## Finding the pressure at which ScAgC2 (P4/nmm) reaches a target lattice parameter c

At which pressure does the lattice parameter c of ScAgC2 (P4/nmm) reach 7.811 Å, within 0.006 Å? We answer this with PBE calculations in Quantum ESPRESSO 7.5. The available settings are 0, 2, 4 and 6 GPa. Runs at any other setting are not possible.

The first run, at 0 GPa, gives 7.936 Å.
From physics we know that pressure usually shortens the lattice parameters. The current value is too high, so we move to 2 GPa. The result is 7.892 Å.
A linear estimate puts the target at about 5.7 GPa. We choose the nearest setting, 6 GPa. The run gives 7.815 Å.
It is within the tolerance. So three runs were enough to reach the target.